We look for the strain along [001] under uniaxial stress at which the density of Si3GeO8 (C2) equals 2.779 g/cm³, allowing a tolerance of 0.007 g/cm³. The answer comes from calculations with rigid-ion Morse in LAMMPS 22 Jul 2025. For this question, results exist at -3, -2, -1 and 0 % only.

Run one is made at -3 %. It gives 2.826 g/cm³. The value so far is too high. Since stretching a crystal usually lowers its density, the next setting to try is -1 %, which gives 2.756 g/cm³. Drawing a straight line through the last two points gives about -1.7 % for the target. The nearest setting we can use is -2 %. It gives 2.792 g/cm³. Here the target falls in a gap. The results for the neighbouring settings -2 % and -1 % lie on either side of 2.779 g/cm³, and neither is within the tolerance. The nearest is -2 %, which gives 2.792 g/cm³. A linear estimate between the two places the target at roughly -1.6 %.